The aim is to find the biaxial strain in the (0001) plane at which the basal-plane Drude plasma energy of TiB2 (P6/mmm) reaches 3.964 eV, within 0.020 eV. Calculations with PBEsol in the unnamed code are used. The available settings are limited to -4.5, -3, -1.5 and 0 %.

Starting at 0 %, the result is 3.720 eV. With the value of the first run too low at the extreme setting, the search can proceed in one direction only. It continues with -3 %, giving 4.023 eV. The results at -3 % and 0 % bracket the target. A run at -1.5 %, between them, gives 3.965 eV. This satisfies the target within tolerance, and the search ends.